To find the thickness of a film with (10-10) faces at which the surface energy of V2AlC (P6_3/mmc) is 3.244 J/m², within 0.010 J/m², I ran a series of calculations with PBEsol in SIESTA. The settings open to us are 5, 7.5, 10 and 12.5 Å, and no other values can be run.

The first setting was 7.5 Å, with a result of 3.537 J/m². The value was too high. A single run says nothing about the direction, so the second run went to 12.5 Å, where the result was 3.542 J/m². Since the last step made things worse, I went to 5 Å on the other side instead, where the result was 3.244 J/m². Since this lies within the tolerance, the search was complete after three runs.